Goal: the pressure at which the minimum direct gap of Si2GeN4 (R3m) reaches 2.591 eV, within 0.008 eV. Calculations use LDA in SIESTA. Calculations can be done for 0, 2.5, 5, 7.5 and 10 GPa and for no other settings.

Run 1, at 0 GPa: 2.571 eV.

An extreme setting was used for the first run. The value it gave was too low. The search can only move one way from there. 2.5 GPa came next. It gave 2.609 eV. No setting reaches the target of 2.591 eV. The neighbouring settings 0 GPa and 2.5 GPa give results on either side of it. Neither result is within the tolerance. The closer one is 2.5 GPa, with 2.609 eV. A straight line between the two results reaches the target at about 1.3 GPa.